For MgGeO3 (Pnma), we seek the biaxial strain in the (001) plane at which the mean nearest-neighbour distance comes to 1.910 Å within 0.001 Å, using LDA calculations in CP2K. Calculations are available only at -0.5, 0, +0.5 and +1 %, so the answer must be chosen from these settings.

The first run, at 0 %, gives 1.906 Å. Because stretching a crystal usually moves its atoms apart, a value that is too low calls for a move to +1 %. That setting gives 1.915 Å. A linear estimate from the last two results puts the target at about +0.44 %, so the run is made at +0.5 %, the closest setting available, and gives 1.910 Å. With this result inside the tolerance, the search stops.